### Finding the thickness of a film with (100) faces that gives LiC (Immm) a chosen mean nearest-neighbour distance

This section determines the thickness of a film with (100) faces that brings the mean nearest-neighbour distance of LiC (Immm) to 1.7133 Å within 0.0004 Å. The calculations use r2SCAN in GPAW 26.7.0. Our calculations admit no settings other than 5.4, 7.3, 9.1 and 10.9 Å.

We start the search at 10.9 Å, which gives 1.7189 Å.

An extreme setting starts the search, and its result exceeds the target. This leaves candidates on one side only. Among them, 9.1 Å comes next and gives 1.7168 Å.

We continue in the same direction, since the last step does not go far enough, and run at 5.4 Å. This gives 1.7107 Å.

The runs at 5.4 Å and 9.1 Å lie on either side of the target, so 7.3 Å, between them, comes next. It returns 1.7133 Å.

With this value inside the tolerance, the search stops. It takes four runs in all.

The runs discussed so far are summarised in the following table, in chronological order.

| thickness (Å) | mean nearest-neighbour distance (Å) |
|---|---|
| 10.9 | 1.7189 |
| 9.1 | 1.7168 |
| 5.4 | 1.7107 |
| 7.3 | 1.7133 |